This search looks for the pressure that brings the Poisson's ratio of HfB2 (P6/mmm) to 0.135 (tolerance 0.001). Calculations use PBEsol in Quantum ESPRESSO. The available settings are limited to 0, 2.5, 5 and 10 GPa, and the answer must be sought among these.

At 5 GPa the first run comes out at 0.142. Above target. A second run at 0 GPa should show the direction. It gives 0.135. Close enough to 0.135, so we're done.